## Finding the biaxial strain in the (11-20) plane that gives Si3Ge2 (R-3m) the mean nearest-neighbour distance we want

At what biaxial strain in the (11-20) plane does the mean nearest-neighbour distance of Si3Ge2 (R-3m) reach 2.4131 Å, to within 0.0040 Å? In this example we answer that question with PBE calculations in VASP 6.6.1. Runs are possible at 0, +1.5, +3 and +4.5 %, and at no other settings in between or beyond these.

Our first calculation is at 0 %. The result is 2.4010 Å. With the value currently too low, we can use the fact that stretching a crystal usually moves its atoms apart. This points us to +3 %, which gives 2.4359 Å. Using a linear estimate based on the last two runs, the target should lie at about +1.0 %. We try +1.5 %, the nearest available setting, which gives 2.4209 Å. The settings 0 % and +1.5 % are neighbours, and the target of 2.4131 Å lies between their results, but neither result is within the tolerance. The closest is +1.5 %, with 2.4209 Å. A straight line between the two results would reach the target at about +0.9 %.